# Selecting among crystals of space group P4/mmm by longitudinal speed of sound

To find a crystal among 16 crystals of space group P4/mmm with a longitudinal speed of sound of 6.21 km/s to within 0.10 km/s, sequential MACE-MPA-0 calculations were carried out in MACE. Values of the mean nearest-neighbour distance from earlier calculations were available for all candidates and are given below.

| candidate | mean nearest-neighbour distance (Å) |
|---|---|
| Ba4Hf5PbO15 | 2.2678 |
| TiRu2W | 2.6367 |
| SrCa2PbO | 2.6967 |
| Al5Co | 2.6362 |
| CsKNb2O6 | 2.2267 |
| LiMgH2 | 2.0292 |
| Mg2ZnGeO4 | 2.2042 |
| TaAlC2 | 2.2040 |
| LuTiN2 | 2.2419 |
| LuInN2 | 2.3528 |
| NbCo2Ru | 2.6429 |
| MnCuAg2 | 2.7538 |
| Ti4NiRu5 | 2.6214 |
| CsLiNb2O6 | 2.2038 |
| Hf5CrN6 | 2.1789 |
| CsNaNb2O6 | 2.2111 |

The selection relied on a trend observed earlier for crystals of space group P4/mmm: where the mean nearest-neighbour distance was larger, the longitudinal speed of sound was mostly lower.

The first candidate was NbCo2Ru, with a calculated longitudinal speed of sound of 6.04 km/s.

To raise the result, we selected Ti4NiRu5, whose mean nearest-neighbour distance of 2.6214 Å was smaller, and obtained 6.22 km/s.

This crystal was accordingly the one sought, and no further candidates were examined after two runs.